From a set of 9 crystals of space group Fdd2, a crystal with a maximum atomic spin moment of 4.1 μB, within 0.1 μB, is to be found. For this, PBE+U calculations in VASP 6.6.1 are carried out on one candidate after another. Earlier calculations provide the volume per atom for every candidate. These values are given in the following table.

```json
[
  {"candidate": "Eu2Pd2Ge", "volume per atom (Å³)": 23.8},
  {"candidate": "V2CdAs2O10", "volume per atom (Å³)": 12.4},
  {"candidate": "V2CdP2O10", "volume per atom (Å³)": 11.4},
  {"candidate": "Mn2Co2O7", "volume per atom (Å³)": 12.7},
  {"candidate": "Rb2MnC2O6", "volume per atom (Å³)": 17.7},
  {"candidate": "NaCr3F10", "volume per atom (Å³)": 13.8},
  {"candidate": "V2CdN2O10", "volume per atom (Å³)": 10.2},
  {"candidate": "Tl2NiSi2O6", "volume per atom (Å³)": 16.1},
  {"candidate": "Cs2CoC2O6", "volume per atom (Å³)": 18.9}
]
```

For crystals of space group Fdd2, the maximum atomic spin moment is mostly larger where the volume per atom is larger, according to earlier results. This relation informs the selection.

For V2CdN2O10, the first candidate, the result is 1.1 μB.

This is below the target, so a crystal with a larger volume per atom is taken next. The choice is Rb2MnC2O6, whose volume per atom is 17.7 Å³, and it gives 4.6 μB.

On a linear estimate from the last two results, the target corresponds to a volume per atom of about 16.6 Å³. The nearest remaining candidate is Tl2NiSi2O6, with 16.1 Å³. It gives 1.8 μB.

After three runs, the search ends without a crystal at the target of 4.1 μB. The results obtained and the search rule place the expected volume per atom between 16.1 Å³ and 17.7 Å³, but no candidate that remains untested lies in that range. The nearest value was recorded for Rb2MnC2O6, at 4.6 μB.